At which pressure does the lattice parameter c of Cd2TeSe (P-6m2) reach 6.882 Å, within 0.007 Å? Calculations with PET-MAD-S 1.6 in UPET 0.3.1 answer this. Runs are possible only at the following settings: 0, 1.5, 3, 4.5 and 6 GPa.

First run at 0 GPa: 6.985 Å. So far the result is too high, and because pressure usually shortens the lattice parameters, the search moves to 1.5 GPa: 6.948 Å. A straight line through the last two runs reaches the target at about 4.2 GPa. The nearest available setting, 4.5 GPa, gives 6.882 Å. This meets the target within the tolerance. The search ends after three runs.

For reference, the complete sequence of runs is tabulated below.

| pressure (GPa) | c (Å) |
|---|---|
| 0 | 6.985 |
| 1.5 | 6.948 |
| 4.5 | 6.882 |